r2SCAN+D3(BJ) calculations with the unnamed code locate the pressure giving H2C3S2 (P2_1/c) a band gap of 0.880 eV (tolerance 0.030 eV). The accessible settings are restricted to 0, 2, 4, 6 and 8 GPa.

At 0 GPa, the result is 1.410 eV. An end setting was tried first, and its result exceeded the target. Settings on one side are left, so 4 GPa is run next, yielding 1.008 eV.

From a straight line through the last two points, the target lies near 5.3 GPa. The run at 6 GPa, closest to it, yields 0.870 eV. With this result within tolerance, the search for 0.880 eV ends.